Using rVV10 in the unnamed plane-wave code, we seek the pressure for which the lattice parameter a of AlB3N4 (Imm2) comes to 2.6459 Å, allowing a tolerance of 0.0006 Å. Because the runs could be performed only at 0, 1, 2 and 4 GPa, the search for the wanted value is restricted to these settings.

At 0 GPa, the initial run gives 2.6524 Å. The value so far was too high. Because pressure usually shortens the lattice parameters, the next run used 1 GPa, which gave 2.6492 Å.

The straight line through the two latest points crosses the target at about 2.0 GPa, and the nearest available setting, 2 GPa, yields 2.6460 Å. The result falls within the tolerance, which ends the search after three runs.